We seek the strain along [11-20] under uniaxial stress at which GaIn3As3P (R3m) has a uniaxial stress of 1.496 GPa, to within 0.200 GPa. The answer comes from PET-OMAD-S+D3(BJ) calculations run in UPET. The accessible settings are limited to -3, -1.5, +1.5 and +3 %.

A first run at -3 % gives -2.339 GPa. The value so far is too low. It is known that more stretching needs more tensile stress. The next run therefore uses -1.5 %, which gives -1.163 GPa. A straight line through the last two runs reaches the target at about +1.9 %. The nearest available setting is +1.5 %, which gives 1.001 GPa. The direction was correct, but the step was too short. The search continues at +3 %, which yields 1.975 GPa. The settings +1.5 % and +3 % are neighbours, and their results enclose the target of 1.496 GPa. Both fall outside the tolerance. Of the two, +3 % is closer, with 1.975 GPa. The target would be reached at about +2.3 % on a straight line between them.